Search among sheets that contain hafnium for a target effective hole mass

The aim was to find, among 11 sheets that contain hafnium, one whose effective hole mass is 0.221 mₑ to within 0.010 mₑ. I used PBE+D3(BJ) in VASP and calculated one candidate at a time.

The table below lists the minimum direct gap of each candidate, taken from earlier calculations.

| candidate | form | minimum direct gap (eV) |
|---|---|---|
| Hf2SeS3 | 2 layers | 0.8 |
| HfSn2Se6 | single layer | 0.8 |
| HfPtSe3S | 4 layers | 0.9 |
| Hf2TiS6 | single layer | 0.6 |
| ZrHfN2Cl2 | single layer | 2.3 |
| Hf4TiS10 | 2 layers | 0.6 |
| ZrHf4Se10 | 2 layers | 0.9 |
| ZrHf3Se7S | single layer | 0.5 |
| Zr2Hf2Se3S5 | 2 layers | 0.6 |
| Hf2Sn2Se5S3 | 2 layers | 1.2 |
| ZrHf2TiBr4N4 | single layer | 1.4 |

Among sheets that contain hafnium, earlier results show that those with a larger minimum direct gap mostly have a larger effective hole mass. I used this to guide the choice. My first calculation was for Zr2Hf2Se3S5. The result is 0.200 mₑ. The result lies below the target, so the next candidate was Hf2SeS3, with a larger minimum direct gap of 0.8 eV. Its result is 0.220 mₑ. This is the crystal sought, with a value that matches 0.221 mₑ within the tolerance.